Here the task is to tune the share of Fe replaced by Al until the density of Fe2CoNi (P4/mmm) is 7.46 g/cm³, within 0.10 g/cm³. The runs are done with PBEsol in VASP 6.6.1. Keep in mind that runs exist for 0, 25, 50, 75 and 100 % only.

We start at 75 % and get 6.76 g/cm³. Too low so far. Since one run says nothing about the direction, we add a run at 25 %. It gives 8.03 g/cm³. A straight line through the last two runs reaches the target at about 47 %. The nearest available setting is 50 %, which gives 7.40 g/cm³. We are within the tolerance now, so the search stops here after three runs.